**Adjusting volume per atom to reach a chosen pressure in Se (bcc)**

The question is at which volume per atom the pressure of Se (bcc) comes to 16.5 GPa, within 2.0 GPa. The runs use LDA in VASP 6.6.1. Only the settings 7.601, 11.066, 16.645, 17.101, 18.158, 18.81, 18.914, 19.772 and 21.184 Å³ can be computed.

The first run, at 7.601 Å³, gives 599.1 GPa. The value is too high. We know that a smaller volume means a higher pressure. So we move to 16.645 Å³. The result is 16.1 GPa. This is within the tolerance. The search ends. An interpolation between runs gives about 16.639 Å³ for exactly 16.5 GPa.